Among 12 crystals that contain yttrium, one with an effective hole mass of 0.246 mₑ, within 0.060 mₑ, was to be found. Candidates were calculated one at a time with r2SCAN in GPAW 26.7.0. Listed below is the band gap of each candidate, taken from earlier calculations.

\begin{tabular}{lr}
\hline
candidate & band gap (eV) \\
\hline
Y3NbO7 (Cmmm) & 3.218 \\
YVSe4 (I4\_1/amd) & 0.514 \\
YScAl2N4 (Pmmm) & 1.236 \\
YAl4N5 (I4/m) & 2.994 \\
Li2YScS4 (C2/m) & 2.109 \\
YNbO4 (I-4m2) & 2.318 \\
LuYO3 (R-3c) & 3.692 \\
LuY3Al2O9 (P31m) & 4.714 \\
YNiSb (half-Heusler) & 0.405 \\
YTlSe2 (I4/mcm) & 1.608 \\
LuYTaNbO8 (P2) & 4.023 \\
LaYAl2O6 (R3) & 4.624 \\
\hline
\end{tabular}

In the search, use was made of earlier results for crystals that contain yttrium, which show that a larger effective hole mass is mostly found together with a larger band gap. The first calculation was done for LuY3Al2O9 and gave an effective hole mass of 1.579 mₑ. Too high a result was obtained, and the next candidate, Li2YScS4, was picked for its smaller band gap of 2.109 eV. Its result is 0.848 mₑ. The result exceeded the target, and YScAl2N4, whose band gap was 1.236 eV, was chosen for its smaller band gap. It gave 0.391 mₑ. A straight line through the last two results puts the target at a band gap of about 0.959 eV. Of the candidates left, YVSe4 comes nearest (0.514 eV), and it gave 0.913 mₑ. The result for YVSe4 moved away from the target, against the rule of thumb, so the band gap is not all that counts. The search was continued. To bring the result down, YNiSb was taken next, as its band gap of 0.405 eV is smaller. It gave 0.229 mₑ. A value of 0.229 mₑ was obtained for YNiSb, which meets the target of 0.246 mₑ. Five runs were needed in all.